Which share of Ti replaced by Ge gives TiO2 (Fd-3m) a lattice parameter a of 8.051 Å, within 0.020 Å? To find out, we calculate the lattice parameter a with PBEsol in VASP 6.6.1 at several settings. We can carry out runs at 0, 25, 50, 75 and 100 % and at no other settings.

At 50 %, the starting point, the result is 8.160 Å. Too high, then. One point says nothing about direction, so we add a run at 25 % and obtain 8.251 Å. Drawing a straight line through the last two results, we expect the target at roughly 80 %. We run at 75 %, the closest available setting, and obtain 8.048 Å. The search is finished, since this value is close enough to 8.051 Å. It took three runs.